There are 13 crystals that contain hydrogen to choose from. We look for one with a minimum direct gap of 3.774 eV, within 0.100 eV. The minimum direct gap is calculated with HSE06 in VASP, one candidate at a time. The atomic positions and cells had already been relaxed with r2SCAN.

For all candidates, the mean atomic mass is known in advance. It is listed below.

| candidate | mean atomic mass (u) |
|---|---|
| MgH2 (rutile) | 9 |
| Ca2H3NO6 (P-62m) | 16 |
| LaH3 (Fm-3m) | 35 |
| KMgBiH6 (P3m1) | 31 |
| Sc2H2C (I-4m2) | 21 |
| CaHF (P4/nmm) | 20 |
| KLaMgH6 (P3m1) | 23 |
| KMgScH6 (P-6m2) | 13 |
| SrGaSiH (P3m1) | 47 |
| MgH2 (Pa-3) | 9 |
| MnHO2 (P2_1/c) | 22 |
| MgH2 (Pbcn) | 9 |
| SrPH (R3m) | 40 |

Among crystals that contain hydrogen, a higher mean atomic mass mostly goes with a smaller minimum direct gap. This is known from earlier results. It guides the choice of candidates.

1. We start with MgH2 (rutile). The result is 5.783 eV.
2. Too high. We move to a higher mean atomic mass and choose KLaMgH6 (23 u). The result is 3.835 eV.

The tolerance is met. We have found the crystal we were looking for.